At which biaxial strain in the (111) plane does the in-plane stress of RuGe (P2_13) come to 4.894 GPa, to within 0.600 GPa? Calculations with PBE in VASP 6.6.1 are used to find out. Calculations are available only at the following settings: -2, -1, +1 and +2 %.

The first run, at +1 %, gives 3.450 GPa. More stretching needs more tensile stress, and the value so far is too low. The next run accordingly uses +2 % and yields 6.606 GPa. Of the available settings, +1 % and +2 % are neighbours whose results lie on either side of the target of 4.894 GPa, both outside the tolerance. +1 % gives the closest value, 3.450 GPa. The target would be reached at about +1.5 % on a straight line between the two results.